### Looking among films with (100) faces for a given net spin moment per atom

To find a crystal with a net spin moment per atom of 0.216 μB, within 0.030 μB, among 10 films with (100) faces, we calculate the net spin moment per atom of the candidates one by one, with LDA in GPAW. The structures used here were not relaxed with the same method. They had been relaxed earlier with PBEsol.

Earlier calculations give the density of states near the Fermi level of each candidate, as listed below.

| candidate | crystal structure | film | DOS within 0.2 eV of the Fermi level (states/eV per atom) |
|---|---|---|---|
| TiVSiGe(100) | – | 7 Å, V at the surface | 0.854 |
| AlFe2B2(100) | Cmmm | 5.8 Å | 0.889 |
| Co3Pd2Ir(100) | – | 8 Å, Ir at the surface | 1.354 |
| InCo2Au(100) | – | 7 Å, Co at the surface | 1.685 |
| BaFe2AsP(100) | I4mm | 3.8 Å | 0.949 |
| CoRuSi2(100) | P2_1 | 9.1 Å | 0.488 |
| Fe2TeSe(100) | Pmmn | 3.9 Å | 1.014 |
| TiVSi2(100) | – | 7 Å, V at the surface | 0.921 |
| CaFe2As2(100) | I4/mmm | 5.9 Å | 0.985 |
| Mo2SeO3(100) | – | 9 Å, Se at the surface | 0.739 |

In earlier results for films with (100) faces, the density of states near the Fermi level and the net spin moment per atom mostly rise together: a higher density of states near the Fermi level tends to come with a larger net spin moment per atom. This informs which candidate we take.

First we calculate CaFe2As2(100) and obtain 0.606 μB.

We are above the target, so we move to a lower density of states near the Fermi level and take Mo2SeO3(100) (0.739 states/eV per atom). The result is 0.190 μB.

That matches the target of 0.216 μB, so this crystal is the one sought.